### Picking one of the crystals that contain bismuth by its maximum zone-centre phonon frequency without LO shift

I searched 12 crystals that contain bismuth for one with a maximum zone-centre phonon frequency without LO shift of 494.4 cm⁻¹, allowing 20.0 cm⁻¹ either way. The maximum zone-centre phonon frequency without LO shift of each candidate came from a separate MACE-MPA-0 calculation in MACE. Earlier calculations give the mean nearest-neighbour distance for every candidate, listed here:

```
candidate           mean nearest-neighbour distance (Å)
LiPb2BiO6 (R3)                                    2.199
BaRu2Bi2 (I4/mmm)                                 2.854
InBi3Se2O4 (Amm2)                                 2.468
BaMnBiP (I4/mmm)                                  2.867
PdPtBiSb (P3m1)                                   2.784
Ge2BiSb3Te8 (C222)                                3.003
ScSn2BiO6 (P4/mmm)                                2.215
Ca4Bi2O (I4/mmm)                                  2.744
CuGeBiSe (R3m)                                    2.532
ScBiSeO2 (I4mm)                                   2.383
Ni3SnBi (P-6m2)                                   2.524
LiBiO3 (R-3)                                      2.126
```

The choice is guided by earlier results for crystals that contain bismuth: in those, a larger mean nearest-neighbour distance mostly came with a lower maximum zone-centre phonon frequency without LO shift.

The first candidate is LiBiO3, and its maximum zone-centre phonon frequency without LO shift comes out at 557.8 cm⁻¹. This is more than the target, which points toward a larger mean nearest-neighbour distance. ScSn2BiO6, with 2.215 Å, gives 661.7 cm⁻¹. The result for ScSn2BiO6 moved away from the target, against the rule of thumb, so the mean nearest-neighbour distance is not all that counts. The search goes on. Since the result was too high, I moved to a crystal with a larger mean nearest-neighbour distance, Ni3SnBi (2.524 Å), and got 227.5 cm⁻¹. The last two results, joined by a straight line, reach the target at a mean nearest-neighbour distance near 2.334 Å. ScBiSeO2 is the nearest remaining candidate, at 2.383 Å, and comes out at 486.0 cm⁻¹. This is close enough to the target of 494.4 cm⁻¹, so the search ends here, after four runs.